Finding the biaxial strain in the (0001) plane that sets the maximum zone-centre phonon frequency without LO shift of CdCl2 (R-3m)

The goal is a maximum zone-centre phonon frequency without LO shift of 227.80 cm⁻¹ for CdCl2 (R-3m), within 0.50 cm⁻¹. We vary the biaxial strain in the (0001) plane and calculate with PBE+D3(BJ) in GPAW. Calculations are available only at -1.2, 0, +1.2 and +2.4 %.

The first run, at 0 %, gives 224.86 cm⁻¹. This is too low. One run does not show which way to go. A second run at +1.2 % gives 221.78 cm⁻¹. A straight line through the last two points meets the target near -1.1 %. We take -1.2 %, the nearest setting, which gives 227.95 cm⁻¹. This value is close enough to 227.80 cm⁻¹. The search is complete after three runs.